Searching films that contain silicon for a target ionisation energy

In this example we had 14 films that contain silicon and wanted to find one with an ionisation energy of 7.96 eV, within 0.20 eV. We calculated the ionisation energy with HSE06 in VASP 6.6.1, one candidate at a time. The structures used here came from an earlier relaxation with r2SCAN. For each candidate, the band gap was available from earlier calculations, and we gathered these values into the table below.

| candidate | crystal structure | film | band gap (eV) |
|---|---|---|---|
| Si2GeN4(010) | P2_1/m | 7.4 Å | 2.3 |
| CrSi2(0001) | P6_422 | 10.5 Å | 0.5 |
| CuSiAsS(11-20) | R3m | 9.4 Å | 1.0 |
| Si2Ge3Sn(100) | Pmn2_1 | 6.1 Å, H-capped | 2.1 |
| Ba2Si(111) | antifluorite | 9.3 Å | 0.5 |
| Si5Sn(010) | Imm2 | 11.9 Å, H-capped | 1.2 |
| Cu2SiSe3(010) | Cc | 5.8 Å | 0.5 |
| SnSiO4(110) | C222_1 | 15.4 Å | 4.4 |
| CdSiSbN(11-20) | P3m1 | 3.9 Å | 2.4 |
| CuSi2N3(110) | Cmc2_1 | 14.2 Å | 3.5 |
| HfSiO4(100) | P-42_1m | 6.7 Å | 5.1 |
| ThSiO4(110) | I4_1/amd | 5.0 Å | 5.3 |
| ZnSiO3(11-20) | R3m | 9.4 Å | 4.6 |
| SiC(10-10) | wurtzite | 8.0 Å, H-capped | 4.0 |

From earlier results we knew that, for films that contain silicon, the ionisation energy mostly rose with the band gap. So when we needed a higher ionisation energy, we looked at candidates with a larger band gap.

The first candidate was SiC(10-10), and its ionisation energy came out as 5.60 eV.

Too low. We moved to a crystal with a larger band gap and chose ThSiO4(110), at 5.3 eV. Its result was 7.88 eV.

The value lay within the tolerance, so this crystal was the one, and the search was complete after two runs.